Calculations with PET-OMat-S in UPET 0.3.1 are used to find which of 11 crystals that contain antimony has a Debye temperature of 260.36 K. Candidates are taken one by one, and a deviation of up to 5.00 K is accepted.

The mean atomic mass is already known for every candidate:

| candidate | structure | mean atomic mass (u) |
|---|---|---|
| Mg6Sb3As | R-3m | 58.60 |
| AlGa2InSb4 | Pmm2 | 96.04 |
| AlIn4Sb5 | Cm | 109.51 |
| Al2In2SbP3 | Amm2 | 62.29 |
| AlGaIn3Sb5 | R3m | 105.00 |
| FeRuSb4 | P2/m | 107.33 |
| AlGa3SbAs2P | Cm | 67.34 |
| Zn2Ge2Sb3P | C2 | 84.03 |
| GaInSbN | P3m1 | 80.08 |
| InAlSb2 | P-4m2 | 96.33 |
| SrCaMg4Sb4 | P2/m | 71.20 |

Previous results for crystals that contain antimony suggest a link: a higher mean atomic mass mostly comes with a lower Debye temperature. The choice of candidates follows this.

1. Mg6Sb3As is calculated first. The result is 271.31 K.
2. The result is above the target. A crystal with a higher mean atomic mass is next, Al2In2SbP3 at 62.29 u, and it gives 311.59 K.
3. The rule of thumb fails for Al2In2SbP3, whose result moved away from the target. The mean atomic mass is only part of the picture. The search goes on. Since the value is too high, GaInSbN is chosen next for its higher mean atomic mass, 80.08 u. It gives 207.43 K.
4. A straight line through the last two results reaches the target at a mean atomic mass near 71.04 u. Next is SrCaMg4Sb4, closest at 71.20 u, which gives 265.21 K.

This is the crystal the search was aiming for.